# Searching among crystals of two elements for a given effective hole mass

The task is to find, among 11 crystals of two elements, a crystal whose effective hole mass is 0.35 mₑ, with a tolerance of 0.07 mₑ. Each candidate is calculated in turn using revPBE in FLEUR MaX-R8.1. Before these calculations, the structures were relaxed with PBE.

Each candidate's minimum direct gap, known from earlier work of this kind, is given in the table that follows.

```
candidate    structure  minimum direct gap (eV)
CaF2          fluorite                    7.667
CdF2          fluorite                    3.636
GaN           wurtzite                    1.760
B6Sb              R-3m                    2.332
TlI        zinc blende                    2.967
MgF2          fluorite                    7.009
ZnS        zinc blende                    2.144
TlCl       zinc blende                    3.497
ZrO2          fluorite                    3.795
TlBr       zinc blende                    3.218
HfO2          fluorite                    3.855
```

Within crystals of two elements, earlier calculations suggest that a larger minimum direct gap usually comes with a larger effective hole mass. That tendency guides which candidate is tried next.

The search begins with CdF2, for which the calculation gives 2.81 mₑ. That is too high, so the next candidate is a crystal with a smaller minimum direct gap: GaN, whose minimum direct gap is 1.760 eV. It gives 0.39 mₑ. The result fits the target, so this is the crystal in question. In all, two runs were made.